The question is which strain along [111] under uniaxial stress gives CoSi2 (fluorite) a volume per atom of 12.81 Å³, to within 0.01 Å³, and it is answered by PET-OMat-S calculations in UPET 0.3.1. Here the available settings are 0, +1, +2 and +3 %, and results exist for no others.

At +3 %, the first run gives a value of 12.97 Å³. We know that stretching a crystal usually gives it more volume. With the value so far too high, this tells us to continue with +2 %, and that run yields 12.92 Å³. On a straight line through the last two points, the target lies at about -0.2 %. The closest setting we can use is 0 %, and there the result is 12.81 Å³. Since this lies within the tolerance of the target value, we stop here, having made three runs in total.